Which of 11 crystals that contain iridium has a density of states near the Fermi level of 0.57 states/eV per atom, within 0.04 states/eV per atom? We calculated the density of states near the Fermi level with LDA in Quantum ESPRESSO, one candidate at a time. The structures entering these calculations had been optimized with r2SCAN. The following table gives the known mean atomic mass of each candidate.

| candidate | structure | mean atomic mass (u) |
|---|---|---|
| Pt2Ir2SiGe3 | Pm | 127.57 |
| IrAs | NiAs type | 133.57 |
| Ga4CuIr | I422 | 89.11 |
| HfNiIrSi2 | Cccm | 97.11 |
| NiIrSi2 | Pmn2_1 | 76.77 |
| IrGe | Pnma | 132.43 |
| Pt3IrSi4 | Pm | 111.22 |
| Sr2TiIrO6 | P4/mmm | 51.13 |
| Ir2RuSi6 | P-3m1 | 72.67 |
| IrPb | CsCl type | 199.71 |
| CuPt4Ir | I422 | 172.68 |

Earlier results for crystals that contain iridium show that those with a higher mean atomic mass mostly have a higher density of states near the Fermi level. This trend was used to guide the choice among the candidates. The search started with Ir2RuSi6, whose density of states near the Fermi level comes out as 0.47 states/eV per atom. To raise the result, we selected a crystal with a higher mean atomic mass: Ga4CuIr, at 89.11 u. Its calculation yields 0.43 states/eV per atom. The value for Ga4CuIr departs further from the target, against the expected trend, so the mean atomic mass evidently does not determine the outcome alone. With the value below the target, the search moved to Pt3IrSi4, a crystal with a higher mean atomic mass (111.22 u), which gives 0.24 states/eV per atom. The outcome for Pt3IrSi4 does not follow the rule of thumb, suggesting that the mean atomic mass accounts for only part of the variation. As the result falls short of the target, we turned to a crystal with a higher mean atomic mass, namely IrAs (133.57 u), which yields 0.55 states/eV per atom. This agrees with the target of 0.57 states/eV per atom within the tolerance, so this crystal is the one sought, identified after four runs.